## Search over pressure for a given volume per atom of MgHgTe2 (I-42d)

The question addressed here is which pressure gives MgHgTe2 (I-42d) a volume per atom of 33.01 Å³, to within 0.10 Å³. Runs are carried out with r2SCAN in VASP. The available runs are restricted to 0, 1, 2 and 3 GPa.

Starting at 0 GPa yields 34.59 Å³.

The value so far is too high. Since pressure lowers the volume per atom, the next setting lies on the side this indicates, and 1 GPa gives 33.76 Å³.

On a linear estimate from the two most recent runs, the target lies near 1.9 GPa. A run at 2 GPa, the nearest available setting, gives 33.02 Å³.

This is within tolerance of the target, so the search ends here.

The runs described above are listed in the table below in the order in which they were carried out.

```
pressure (GPa)	volume per atom (Å³)
0	34.59
1	33.76
2	33.02
```